The question here is at which strain along [1-100] under uniaxial stress the density of Zn5Se2S3 (R3m) reaches 4.857 g/cm³, within 0.005 g/cm³. I answered it with LDA calculations in VASP 6.6.1. I could run the calculations only at the following settings: -2.4, -1.2, 0, +1.2 and +2.4 %.

My first calculation was made at +1.2 % and gave 4.837 g/cm³. The last result was too low, and because stretching a crystal usually lowers its density, the following run used −1.2 %. It returned 4.883 g/cm³.

A linear estimate from the last two results puts the target near +0.2 %. I used the closest available setting, 0 %, which gave 4.860 g/cm³. This falls within the tolerance, and the search was complete.